# Searching crystals that contain tungsten for a wanted effective hole mass

We search 11 crystals that contain tungsten for one whose effective hole mass equals 0.970 mₑ within 0.020 mₑ. Each candidate in turn gets a calculation with PBE+D3(BJ) in VASP 6.6.1.

Earlier calculations provide the following values of the band gap for the candidates.

\begin{tabular}{lrr}
\hline
candidate & structure & band gap (eV) \\
\hline
WMo3Te2Se3S3 & Pm & 0.592 \\
W4TeS7 & P3m1 & 0.351 \\
W4TeS7 & Cm & 0.906 \\
W2TeSe3 & Pmc2\_1 & 0.813 \\
WMo2Se4S2 & Cm & 0.819 \\
WMoTeSe3 & P2/m & 0.694 \\
W3MoS8 & P-6m2 & 0.832 \\
WMoS4 & R3m & 0.822 \\
W4TeSe7 & Cm & 0.823 \\
WMo3Se8 & Imm2 & 0.762 \\
WMoTe2SeS & Pmn2\_1 & 0.595 \\
\hline
\end{tabular}

To choose among the candidates, the search uses what earlier results show for crystals that contain tungsten, namely that a larger band gap mostly comes with a smaller effective hole mass.

1. Starting with WMoTe2SeS, we find an effective hole mass of 1.116 mₑ.
2. Since the value is too high, we choose WMoTeSe3, with a larger band gap of 0.694 eV. The calculation gives 1.093 mₑ.
3. This is too high, so the next candidate has a larger band gap: W2TeSe3, with 0.813 eV. It gives 0.969 mₑ.

This crystal is therefore the one the search looks for.